Band gap across crystals that contain zinc: looking for a match

Target: a band gap of 0.976 eV, within 0.060 eV, among 14 crystals that contain zinc. Calculations are PBEsol in Quantum ESPRESSO, one candidate per run.

Here is the formation energy of each candidate, as known from earlier work:

```
candidate           formation energy (eV/atom)
Zn3Pb5O8 (Imm2)                         -1.109
Y3ZnTl2 (P-3m1)                         -0.422
ZnCd2HgTe4 (P-4m2)                      -0.297
Zn5PbSe3S3 (Cm)                         -0.611
MnZnTe2 (P-3m1)                         -0.050
MgZn3Te4 (P-43m)                        -0.483
La2Zn6Ge3 (P-62m)                       -0.474
Zn2PI (R3m)                             -0.333
MgZn2O3 (R3)                            -1.877
ZnAl (Cmmm)                              0.089
MgZn3CdTe5 (R3m)                        -0.451
CdZnS2 (P-6m2)                          -0.532
Zn4CdSe5 (I-4m2)                        -0.635
CsZnSb (P-6m2)                          -0.376
```

I go by a trend among crystals that contain zinc: a higher formation energy usually comes with a smaller band gap.

Starting with Zn3Pb5O8, I get a band gap of 1.622 eV.

Above target. Next candidate: CdZnS2, formation energy -0.532 eV/atom, which is higher. It gives 0.525 eV.

The linear estimate from the last two results is a formation energy of about -0.769 eV/atom. The closest remaining candidate is Zn4CdSe5, at -0.635 eV/atom, which gives 0.971 eV.

The result for Zn4CdSe5, 0.971 eV, is close enough to 0.976 eV. That took three runs.